Screening films that contain cadmium by their ionisation energy

Here is our question. Which of 9 films that contain cadmium has an ionisation energy of 5.2 eV, within 0.1 eV? We calculate the ionisation energy for one candidate at a time, using PBEsol in GPAW. Before these calculations, the structures were relaxed. The method used for that step was r2SCAN.

Earlier calculations give the band gap of each candidate. The table below lists these values.

| candidate | crystal structure | film | band gap (eV) |
|---|---|---|---|
| ZnCdO2(11-20) | P3m1 | 10.1 Å | 0.6 |
| CdTiO3(10-11) | R-3 | 17.4 Å | 2.6 |
| CdSeO4(100) | Pmn2_1 | 6.6 Å | 2.4 |
| KCdSb(100) | P4/nmm | 4.8 Å | 0.5 |
| MgCdHgTe3(010) | Imm2 | 6.9 Å | 1.4 |
| CsCdBr3(10-10) | P6_3/mmc | 6.6 Å | 3.2 |
| MgCd2Te2Se(010) | Cm | 4.5 Å | 2.4 |
| MgCd5SeS5(10-10) | P31m | 6.2 Å | 2.2 |
| Cd3TeSe2(10-10) | P6_3mc | 11.4 Å | 0.9 |

The band gap is a good guide here. For films that contain cadmium, earlier results show that a larger band gap mostly means a higher ionisation energy. We choose candidates with this in mind.

Our first choice is CdTiO3(10-11). For it we obtain 6.2 eV.

The result is above what we want. We turn to MgCd5SeS5(10-10), which has a smaller band gap of 2.2 eV. Its calculation gives 6.2 eV.

The target is lower than this. We move to a crystal with a smaller band gap. That is MgCdHgTe3(010), at 1.4 eV. The result is 5.2 eV.

That is a match. The crystal meets the target of 5.2 eV, and the search ends after three runs.